Biaxial strain in the (001) plane and the mean nearest-neighbour distance of Mg2As2O7 (C2/m)

For Mg2As2O7 (C2/m), the biaxial strain in the (001) plane is sought that gives a mean nearest-neighbour distance of 1.781 Å to within 0.001 Å. Each setting is evaluated with SevenNet-0 in SevenNet 0.13.0. Runs can be carried out at -2, -1, 0, +1 and +2 %, and at no other settings.

Starting at +2 %, the calculation returns 1.784 Å. As the result is too high and stretching a crystal usually moves its atoms apart, the search moves to 0 %. That run gives 1.778 Å. A linear estimate based on the last two results gives about +1.0 %. At +1 %, the nearest available setting, the value is 1.781 Å. Since the target of 1.781 Å is met within the tolerance, the search stops here.